The search seeks, among 9 crystals of space group Pm that contain nitrogen, one with a lattice parameter b of 3.56 Å to within 0.02 Å, calculating each candidate in turn with CHGNet 0.3.0 in the chgnet package.

The candidates, with their known mean atomic mass:

```
candidate    mean atomic mass (u)
Si5GeN8                     23.22
ZrSi5N8                     24.55
ScIn3N4                     55.68
AlGaB4N6                    18.67
Nb2CN                       52.96
ZrNb3CN3                    53.00
Si2Ge3SnN8                  36.06
AlIn3N4                     53.43
Hf3Nb2Cr3N8                 61.83
```

Among crystals of space group Pm that contain nitrogen, a higher mean atomic mass has mostly gone with a larger lattice parameter b in earlier results. The choice of candidates follows this rule.

Starting with Nb2CN, the result is 3.15 Å.

Too low, so the search turns to a higher mean atomic mass, choosing ScIn3N4 (55.68 u), which gives 3.57 Å.

The target is reached with ScIn3N4, at 3.57 Å, after two runs.